Our goal here is an effective hole mass of 0.39 mₑ for MgZn3O4 (Amm2), within 0.02 mₑ. We vary the share of Zn replaced by Cd and calculate each setting with PBEsol+D3 in SIESTA. Before these calculations, we relax the crystal structures with a different method, r2SCAN. Here the calculations cover 0, 33.3, 66.7 and 100 % and no other settings.

At 33.3 %, our first calculation gives 0.54 mₑ. We're above the target, but with a single run we can't tell which direction helps. So we run at 0 % and get 0.65 mₑ. A straight line through the last two runs hits the target at about 79 %. The nearest setting we can use is 66.7 %, and it gives 0.39 mₑ. That falls inside the tolerance around the target, and we are done after three runs.